The task is to find the pressure that brings the density of TaVO5 (Pm) to 6.048 g/cm³, within 0.020 g/cm³. Each run is a calculation with PBEsol in the unnamed code. Runs are possible only at the settings 0, 1.5, 3 and 4.5 GPa.

A first calculation at 1.5 GPa yields 6.111 g/cm³. Physics helps here: pressure raises the density. The current value is too high. So we move to 0 GPa. Its result is 6.007 g/cm³. Look at the neighbouring settings 0 GPa and 1.5 GPa. Their results bracket 6.048 g/cm³. Both miss the tolerance. The best available choice is 0 GPa, at 6.007 g/cm³. Interpolating linearly gives an estimate of about 0.6 GPa.